# Searching crystals of space group I4_1/a that contain oxygen for a given band gap

The aim is a crystal with a band gap of 4.149 eV, within 0.060 eV, chosen from 9 crystals of space group I4_1/a that contain oxygen. Candidates are calculated one by one with HSE06 in the unnamed code. For each candidate the formation energy is already available from earlier calculations. I list them here.

```
candidate  formation energy (eV/atom)
HfGeO4                        -2.6833
MgMoO4                        -2.2125
LuNbO4                        -3.2578
LuVO4                         -3.0683
YVO4                          -3.1223
NbBiO4                        -2.1088
YNbO4                         -3.3051
ScVO4                         -2.9734
LaVO4                         -3.1250
```

I rely on a pattern seen earlier for crystals of space group I4_1/a that contain oxygen: those with a higher formation energy mostly show a smaller band gap.

For LuNbO4, the first candidate, I find 5.490 eV. Too high, then. I move to HfGeO4, whose formation energy is higher at -2.6833 eV/atom, and get 6.231 eV. The result for HfGeO4 moved away from the target, against the rule of thumb, so the formation energy is not all that matters. I carry on with the search. Since the value lies above the target, I choose a crystal with a higher formation energy. This is NbBiO4 (-2.1088 eV/atom), which gives 4.125 eV. The result lies within the tolerance of the target, which makes this the crystal I wanted.